## Setting the density of Bi2Sb2Te3S3 (Cm) by share of S replaced by Se

At which share of S replaced by Se does the density of Bi2Sb2Te3S3 (Cm) reach 7.185 g/cm³, within 0.020 g/cm³? Calculations with PET-OMAD-S+D3(BJ) in UPET answer this question. Only the following settings are available for the runs: 0, 16.7, 50, 83.3 and 100 %.

With the first setting, 100 %, the value is 7.572 g/cm³. A value that is too high, from a first run at an extreme setting, leaves settings on one side only. Next in line was 83.3 %, which gave 7.486 g/cm³. Drawing a straight line through the last two results puts the target near 25 %, so the next run is at 16.7 %. It gives 7.176 g/cm³. That is close enough to 7.185 g/cm³, so the search stops after three runs.